**Screening crystals that contain germanium by minimum direct gap**

I look among 8 crystals that contain germanium for one with a minimum direct gap of 1.08 eV within 0.06 eV, calculating each candidate in turn with rev-vdW-DF2 in VASP.

Earlier calculations provide the volume per atom for each candidate, as follows.

```json
[
  {"candidate": "GeSnS2", "structure": "P4mm", "volume per atom (Å³)": 23.20},
  {"candidate": "MgGe2O3", "structure": "P4mm", "volume per atom (Å³)": 15.23},
  {"candidate": "SiGe3O8", "structure": "C2/m", "volume per atom (Å³)": 9.13},
  {"candidate": "Ge2SnTe2Se", "structure": "P3m1", "volume per atom (Å³)": 27.60},
  {"candidate": "Mg3GeO4", "structure": "C2/m", "volume per atom (Å³)": 12.18},
  {"candidate": "GePbO2", "structure": "Pc", "volume per atom (Å³)": 17.75},
  {"candidate": "ZnGeO2", "structure": "Pnma", "volume per atom (Å³)": 15.99},
  {"candidate": "Ge2NF", "structure": "Aem2", "volume per atom (Å³)": 14.80}
]
```

Earlier results for crystals that contain germanium show that those with a larger volume per atom mostly have a smaller minimum direct gap. I used this to choose among the candidates.

1. Ge2SnTe2Se comes first, and its minimum direct gap is 0.49 eV.
2. Too low, so next comes GePbO2 with a smaller volume per atom of 17.75 Å³, giving 2.34 eV.
3. A straight line through the last two results puts the target at a volume per atom of about 24.46 Å³. Of the remaining candidates, GeSnS2 comes nearest (23.20 Å³), and it gives 0.54 eV.

I am ending the search without a match. From the results so far and the rule that guided the search, the crystal I want should have a volume per atom between 17.75 Å³ and 23.20 Å³, but none of the untried candidates falls in that range. The closest result was that of GeSnS2, at 0.54 eV.